The aim is to find the pressure at which the change in volume per atom of La2TiFeS6 (Fm-3m) reaches -2.799 %, within 0.200 %. This is determined by calculations with r2SCAN in the unnamed plane-wave code. Calculations are available only at 1.5, 3, 4.5 and 6 GPa.

The first run, at 6 GPa, gave -5.266 %. A value that was too low was obtained with the first run, which used an extreme setting. Settings on one side only are left to be tried. 4.5 GPa was run next and yielded -4.076 %. A linear estimate from the last two results places the target near 2.9 GPa. The closest available setting is 3 GPa, which gave -2.807 %. This lies within the tolerance, and the search was completed.